**Reaching a wanted lattice parameter c in Cu2Se (Cmcm) by adjusting the share of Se replaced by As**

Our aim is to find the share of Se replaced by As at which Cu2Se (Cmcm) has a lattice parameter c of 7.15 Å, within 0.01 Å. To this end we carry out a series of r2SCAN calculations in the unnamed plane-wave code. In answering this, we are restricted to the settings at which a run can be made, namely 0, 6.25, 12.5 and 25 %.

Our first run is made at 0 % and returns 7.12 Å.

A value that is too low at an end of the range tells us which way to go, since settings exist on one side only. The next step is 12.5 %, and this run gives 7.18 Å.

If we draw a straight line through the last two results, it meets the target at roughly 6.3 %. We therefore run at 6.25 %, the closest setting available, and obtain 7.15 Å.

This meets the target of 7.15 Å within the tolerance, which brings the search to an end.

To summarise the procedure, the table lists every run described so far, in the sequence in which it was performed.

\begin{tabular}{lr}
\hline
share replaced (\%) & c (Å) \\
\hline
0 & 7.12 \\
12.5 & 7.18 \\
6.25 & 7.15 \\
\hline
\end{tabular}